This entry looks for the pressure at which WMoO6 (P4mm) has a density of 5.445 g/cm³, within 0.020 g/cm³. The runs use PBE in VASP. No setting other than 0, 1.5, 3 and 4.5 GPa is open for a run.

Starting at 0 GPa gives a value of 5.401 g/cm³. So far the result is too low. Since pressure raises the density, the search moves to 3 GPa. The value there is 5.541 g/cm³. By a straight line through the last two results, the target lies at about 0.9 GPa. 1.5 GPa is the nearest setting that can be used. It gives 5.478 g/cm³. The search ends without a match. The target of 5.445 g/cm³ falls between the results for the neighbouring settings 0 GPa and 1.5 GPa. Neither result is within the tolerance. The best is 1.5 GPa, with 5.478 g/cm³. A straight line between them would reach the target at about 0.9 GPa.